Biaxial strain in the (0001) plane required for a target volume per atom of Ti2Nb3N5 (P-6m2)

Target: a volume per atom of 9.916 Å³ for Ti2Nb3N5 (P-6m2), within 0.020 Å³, set by biaxial strain in the (0001) plane. Runs use LDA in VASP 6.6.1. The choice of setting is restricted to -0.8, 0, +0.8 and +1.6 %.

The search begins at 0 %, giving 10.044 Å³.

The current value is too high. It is known that stretching a crystal usually gives it more volume, so the search moves to -0.8 % and obtains 9.911 Å³. The target 9.916 Å³ is met within the tolerance, which ends the search after two runs.